We have 12 crystals that contain indium and want one whose transverse speed of sound is 2.111 km/s, give or take 0.070 km/s. We calculate the transverse speed of sound for one candidate after another with PET-OMat-S in UPET 0.3.1.

From earlier calculations we already have the mean nearest-neighbour distance of each candidate, and we put them in a table.

```
candidate            mean nearest-neighbour distance (Å)
In4CuPd (P4/mmm)                                    2.78
Ga2In3N5 (Cm)                                       2.03
Mn2Al3InCo2 (Fmmm)                                  2.57
Al3Ga2In3As6P2 (Pm)                                 2.48
In2NiS4 (spinel)                                    2.38
InPtSn (P-4m2)                                      2.80
Al3InCu2 (Fmm2)                                     2.59
Al2GaIn4B3Sb10 (C2)                                 2.50
NbInCS (R3m)                                        2.39
In2AsP (Pmn2_1)                                     2.60
Y2Al3InN6 (C2/m)                                    2.16
GaIn2Sb2P (P3m1)                                    2.65
```

We lean on a trend from earlier results. In crystals that contain indium, the ones with a larger mean nearest-neighbour distance mostly show a lower transverse speed of sound, and that tells us where to look.

First up is InPtSn. It comes out at 1.557 km/s. That lands too low. We choose GaIn2Sb2P, which has a smaller mean nearest-neighbour distance of 2.65 Å, and get 2.110 km/s. This crystal fits 2.111 km/s, and the search ends here after two runs.